## Target minimum direct gap: a search through crystals of space group Fm-3m

Aim of this series: pick out, from 14 crystals of space group Fm-3m, a crystal with a minimum direct gap of 1.1 eV within 0.2 eV, calculating one candidate at a time with PBEsol in GPAW.

Values of formation energy from earlier calculations, one per candidate:

| candidate | formation energy (eV/atom) |
|---|---|
| SrZr2PbO6 | -2.9192 |
| Cs2ScInH6 | -0.1484 |
| Cs2SnBr6 | -1.4300 |
| K3ScF6 | -3.2649 |
| SrMgTi2O6 | -2.8999 |
| CaMoPb2O6 | -1.8374 |
| Ag2SnCl6 | -0.5230 |
| ScInAg2F6 | -2.0922 |
| Rb2NaScF6 | -3.3210 |
| Ba2SrSeO6 | -2.1921 |
| HfSnPb2O6 | -1.9985 |
| Na3TlF6 | -2.2527 |
| K2SnCl6 | -1.5368 |
| K2PdF6 | -2.0990 |

The next candidate was chosen using earlier results for crystals of space group Fm-3m, in which a higher formation energy mostly came with a smaller minimum direct gap.

1. The first crystal calculated was HfSnPb2O6, with a result of 2.5 eV.
2. To bring the value down toward the target, a higher formation energy was tried: Cs2SnBr6, at -1.4300 eV/atom, which gave 1.3 eV.

The value fell within the tolerance, so the search ended with this crystal.